This section searches 11 single layers that contain bromine for a crystal with an ionisation energy of 6.96 eV, to within 0.07 eV. Each candidate in turn is calculated in VASP with PBE+D3(BJ). For every candidate the mean nearest-neighbour distance is already known from earlier calculations. The table below collects these values.

\begin{tabular}{lr}
\hline
candidate & mean nearest-neighbour distance (Å) \\
\hline
Bi2BrClO2 & 2.59 \\
Mg2SnBr6 & 2.72 \\
MgBr2 & 2.68 \\
GdYBr6 & 2.80 \\
TiIrBr6 & 2.52 \\
Mg2Br3Cl & 2.60 \\
CdGeBr6 & 2.55 \\
LiCuBr2 & 2.49 \\
NbInP2Br2 & 2.53 \\
SbBrO & 2.55 \\
ScAgBr4 & 2.68 \\
\hline
\end{tabular}

For single layers that contain bromine, earlier results link a larger mean nearest-neighbour distance to a higher ionisation energy in most cases. The choice of the next candidate follows this rule.

1. Calculated first, Mg2Br3Cl has an ionisation energy of 7.31 eV.
2. This is too high, so a crystal with a smaller mean nearest-neighbour distance comes next: CdGeBr6, with 2.55 Å. It gives 6.94 eV.

Since this falls within the tolerance, the search is complete and this crystal is the answer.